**Screening of crystals of space group C2/m for formation energy**

Which of 15 crystals of space group C2/m has a formation energy of -2.381 eV/atom, within 0.100 eV/atom? The formation energy is calculated for one candidate at a time with PBE in CP2K 2026.2.

For each candidate, the mean nearest-neighbour distance from earlier calculations is as follows.

```
candidate    mean nearest-neighbour distance (Å)
LaScO3                                    2.1690
Ta3Te4                                    2.7968
WMo3N2                                    2.1201
MgCdSe2O8                                 1.7659
IrTe2                                     2.6793
Hg4SeS3                                   2.7716
Ge3Sn2Te5                                 3.0362
MgPbC2N4                                  1.5345
Sr2ZrRuO6                                 2.1342
Cs2Ni2PdSe4                               2.6771
ZrHf4O10                                  2.1818
Sr2TaGaO6                                 2.1146
Hf2W3Si10                                 2.6306
Sr4NbBiO8                                 2.2027
Nb2W3                                     2.7493
```

In earlier results for crystals of space group C2/m, those with a larger mean nearest-neighbour distance mostly showed a higher formation energy. Candidates are chosen with this in mind.

1. The first candidate, ZrHf4O10, gives a formation energy of -3.505 eV/atom.
2. Too low, so the search turns to a larger mean nearest-neighbour distance, choosing Hf2W3Si10 (2.6306 Å), which gives -0.311 eV/atom.
3. A straight line through the last two results puts the target at a mean nearest-neighbour distance of about 2.3397 Å. Of those left, Sr4NbBiO8 comes nearest (2.2027 Å) and gives -2.438 eV/atom.

This crystal is therefore the one sought, and the search ends.